## Screening crystals that contain selenium for a target minimum direct gap

This search looks among 10 crystals that contain selenium for one with a minimum direct gap of 0.401 eV, within 0.090 eV. Candidates are calculated one by one with PBEsol+D3(BJ) in GPAW 26.7.0. The crystal structures were relaxed beforehand with another method, HSE06+D3.

All candidates have a known mean atomic mass. The table gives these values.

```
candidate          mean atomic mass (u)
InSe (P-6m2)                       96.9
GaSe (P-6m2)                       74.3
Se2C (Pbcn)                        56.7
In2TeSe (P-3m1)                   109.1
InSe (P6_3/mmc)                    96.9
Bi3SbTe4Se2 (Pm)                  141.7
HgSe (Pnma)                       139.8
As2Se3 (C2/m)                      77.4
SiSe2 (CdI2 type)                  62.0
H3SeC4 (P2_1/c)                    16.3
```

Among crystals that contain selenium, a higher mean atomic mass mostly goes with a smaller minimum direct gap. This follows from earlier results and guides the search.

The search begins with H3SeC4. Its minimum direct gap is 2.570 eV. Since the value is too high, we move to a higher mean atomic mass. The candidate is In2TeSe (109.1 u), which gives 0.191 eV. Too low. A crystal with a lower mean atomic mass is next. InSe (P6_3/mmc) has 96.9 u and gives 0.393 eV. This is the crystal we were looking for. No more candidates are needed.